Ba3Si6N2O12 (P-3): finding the share of Ba replaced by Sr that gives the wanted density

Goal: a density of 3.91 g/cm³ for Ba3Si6N2O12 (P-3), within 0.03 g/cm³, by adjusting the share of Ba replaced by Sr. Calculations: PBEsol, VASP. I have 0, 33.3, 66.7 and 100 % to choose from when setting up runs, and nothing in between.

I began with 33.3 % and got 4.07 g/cm³.

Since the result is too high and I could not yet tell which way to move, I tried 66.7 %: 3.89 g/cm³. That is close enough to 3.91 g/cm³, so I ended the search here.